# Screening crystals of space group P3m1 that contain nitrogen for a target minimum optical phonon frequency

This entry searches 9 crystals of space group P3m1 that contain nitrogen for one with a minimum optical phonon frequency of 132 cm⁻¹, within 4 cm⁻¹. Each candidate is calculated in turn with PBE+D3(BJ) in CP2K.

Here are the candidates together with their volume per atom, as found in earlier calculations.

```
candidate,volume per atom (Å³)
ZnSiN2,10.53
GaInN2,13.77
InTlSbN,23.87
Al2PN,14.87
InAlN2,13.07
Al2GaAsN2,13.74
AlInSbN,21.69
GaAlN2,11.03
InBSbN,17.49
```

Among crystals of space group P3m1 that contain nitrogen, a larger volume per atom has mostly gone with a lower minimum optical phonon frequency in earlier results. That is a useful guide for picking the next candidate.

1. A first calculation for AlInSbN yields a minimum optical phonon frequency of 60 cm⁻¹.
2. Too low. Moving to a smaller volume per atom, the next choice is GaInN2 (13.77 Å³), which yields 132 cm⁻¹.

This crystal is within the tolerance, and the search is complete.